### Control of the density of Nb4Zn3Al6Si3 (Pmm2) by biaxial strain in the (010) plane

We determine, with MACE-MPA-0 in MACE 0.3.16, the biaxial strain in the (010) plane at which Nb4Zn3Al6Si3 (Pmm2) attains a density of 5.59 g/cm³ to within 0.01 g/cm³. Calculations are available only at -1, 0, +1 and +2 %.

At 0 %, the result is 5.65 g/cm³. The result so far is too high. Given that stretching a crystal usually lowers its density, +1 % is run next and yields 5.59 g/cm³. This satisfies the tolerance, and the search is complete after two runs.